Among 10 crystals of space group P3m1, one with an elastic constant C12 of 51.5 GPa to within 0.7 GPa is sought. Candidates are calculated one after another, using LDA in CP2K 2026.2.

The candidates and their mean nearest-neighbour distance, known from earlier calculations, are as follows.

| candidate | mean nearest-neighbour distance (Å) |
|---|---|
| AlIn2Sb3 | 2.7148 |
| Zn2CdS3 | 2.3285 |
| GaAlAs2 | 2.4332 |
| ZnCdTeSe | 2.5194 |
| ZnCd2S3 | 2.4033 |
| Si3Ge | 2.3456 |
| Zn2CdHgTe4 | 2.6632 |
| B2TeC | 1.7912 |
| CdHg2Te2S | 2.6562 |
| SnPbSeC | 2.3953 |

Within crystals of space group P3m1, earlier results associate a larger mean nearest-neighbour distance mostly with a lower elastic constant C12, which guides the choice.

Zn2CdS3 is calculated first. Its elastic constant C12 is 54.3 GPa. With the value too high, the next choice is GaAlAs2, whose mean nearest-neighbour distance of 2.4332 Å is larger. The calculation gives 48.8 GPa. The last two results, taken on a straight line, reach the target at a mean nearest-neighbour distance of approximately 2.3818 Å. The candidate closest to this value is SnPbSeC (2.3953 Å), for which the result is 47.7 GPa. For SnPbSeC, the result departs from the target instead of approaching it. This indicates that the mean nearest-neighbour distance does not account for everything. The search continues nonetheless. Since the value falls short of the target, the search moves to a smaller mean nearest-neighbour distance and takes Si3Ge (2.3456 Å). Its result is 51.0 GPa. The result agrees with the target of 51.5 GPa within the tolerance, and this crystal is therefore the one that was sought.